### Setting the pressure to obtain a target lattice parameter c for Zr2Sn2SeS7 (P3m1)

Using VASP 6.6.1 and PBE+D3(BJ), we look for the pressure at which the calculated lattice parameter c of Zr2Sn2SeS7 (P3m1) equals 22.6081 Å, allowing a deviation of 0.0400 Å. You are limited to the settings 0, 0.5, 1 and 2 GPa, and no runs can be made at values in between.

We begin with a run at 0.5 GPa, which gives 23.1467 Å.

Our current result is too high, and we know that pressure usually shortens the lattice parameters. This tells us which side of the range to search, and the next run, with 1 GPa, gives 22.9405 Å.

The linear estimate based on the last two runs is about 1.81 GPa. Since 2 GPa is the nearest setting we have, we run there and find 22.6041 Å.

The result is within the accepted tolerance, so we can stop.